The task is to find the thickness of a film with (001) faces at which YP (rock salt) has a work function of 4.179 eV, within 0.020 eV. Calculations with PBEsol in the unnamed plane-wave code provide the answer. You can run the calculation only at 8.4, 11.2, 14 and 16.8 Å.

A first calculation at 11.2 Å gives 4.058 eV. The value is below the target. A single run gives no direction, so you try 14 Å next and get 4.130 eV.

The value moved toward the target but did not reach it. You continue to 16.8 Å and get 4.192 eV. This lies within the tolerance, so the search stops.